# Tuning the volume per atom of Lu (hcp) by biaxial strain in the (0001) plane

This experiment determines, with optB88-vdW in CP2K, the biaxial strain in the (0001) plane at which Lu (hcp) has a volume per atom within 0.070 Å³ of 28.321 Å³. Only the settings 0, +1, +2 and +3 % are available for the calculations.

First setting: 0 %. Result: 27.934 Å³. At this stage the result is too low, and stretching a crystal usually gives it more volume. Setting +2 % is therefore run next. It gives 28.803 Å³.

On a linear estimate the target lies at about +0.9 %. Of the settings available, +1 % is nearest. It gives 28.364 Å³. This is within the tolerance, and the search ends.